### Minimum direct gap of WMoS4 (P-6m2) as a function of biaxial strain in the (0001) plane

This section determines the biaxial strain in the (0001) plane at which the minimum direct gap of WMoS4 (P-6m2) reaches 1.325 eV, within 0.020 eV, using LDA calculations in Elk. All structures had been relaxed with PBE+D3(BJ) prior to the calculations reported here. Calculations are available only at the settings -2, -1, 0, +1 and +2 %.

Starting at 0 %, the calculation returns 1.552 eV. The value is above the target, but one result cannot show how the setting should change. A second run at +1 % gives 1.441 eV. The last two runs, joined by a straight line, point to roughly +2.0 %. At +2 %, the closest setting that can be used, the result is 1.337 eV. This satisfies the tolerance, which concludes the search.

The runs are summarized below in the sequence in which they were made.

| strain (%) | minimum direct gap (eV) |
|---|---|
| 0 | 1.552 |
| 1 | 1.441 |
| 2 | 1.337 |